At which biaxial strain in the (0001) plane does the mean nearest-neighbour distance of Ge4SnTe4Se (R3m) reach 2.8598 Å, within 0.0030 Å? We answer this with rVV10 calculations in the unnamed code. Only -2.4, -1.2, 0, +1.2 and +2.4 % can be chosen as settings for a run.

We begin with 0 %, which gives 2.8782 Å.

So far the result is too high. We know that stretching a crystal usually moves its atoms apart, and this tells us which side to move to. The next setting is -2.4 %, and it gives 2.8439 Å.

Drawing a straight line through the last two points, we expect the target at about -1.3 %. At -1.2 %, the nearest setting we can use, the result is 2.8610 Å.

This matches the target of 2.8598 Å within the tolerance, so the search stops after three runs.